This entry determines the biaxial strain in the (001) plane at which the volume per atom of Si2GeC (P-4m2) reaches 16.50 Å³, within 0.03 Å³, using GFN1-xTB calculations in tblite 0.8.0. Calculations are available only at the following settings: -2, -1, 0, +1 and +2 %.

Starting at -2 % yields 15.97 Å³. The value so far is too low. Since stretching a crystal usually gives it more volume, the next setting is 0 %, on the side this points to. It gives 16.31 Å³.

A straight line through the last two runs reaches the target at about +1.1 %. The nearest available setting is +1 %, which gives 16.48 Å³. Here the result is close enough to 16.50 Å³ to fall within the tolerance, which ends the search.